### A target lattice parameter c among crystals of the WC type

The search covers 10 crystals of the WC type and seeks a lattice parameter c of 5.897 Å, within 0.100 Å. Each step is one LDA calculation in CP2K. The table lists the known mean atomic mass of each candidate.

\begin{tabular}{lr}
\hline
candidate & mean atomic mass (u) \\
\hline
PbBi & 208 \\
PbAs & 141 \\
SnC & 65 \\
MnFe & 55 \\
TiCu & 56 \\
PbSb & 164 \\
FeCo & 57 \\
MoB & 53 \\
MoSb & 109 \\
BP & 21 \\
\hline
\end{tabular}

Guide: among crystals of the WC type, earlier results link a higher mean atomic mass with a larger lattice parameter c in most cases. The search starts with PbSb, which gives 5.779 Å. Since the value is too low, the next candidate has a higher mean atomic mass: PbBi, with 208 u. Result: 5.891 Å. This matches the target of 5.897 Å, so this crystal is the one sought. The search ends after two runs.